**Choosing the thickness of a film with (010) faces for PbBi (P2_1/m) to reach a set mean nearest-neighbour distance**

The question here is at which thickness of a film with (010) faces the mean nearest-neighbour distance of PbBi (P2_1/m) reaches 3.1373 Å, within 0.0030 Å. We answer it with PBEsol calculations in VASP. The available settings for this search are 4.5, 9, 13.4 and 17.9 Å, so the answer has to be taken from these alone.

A first calculation at 4.5 Å gives a value of 3.1295 Å. Since the value from the first run is too low and that run already used the end of the range, every remaining candidate lies on one side. The next candidate, 13.4 Å, gives 3.1884 Å.

The values at 4.5 Å and 13.4 Å lie on opposite sides of the target, so 9 Å is chosen next. The result is 3.1359 Å. This is within the tolerance, and the search ends with three runs in total.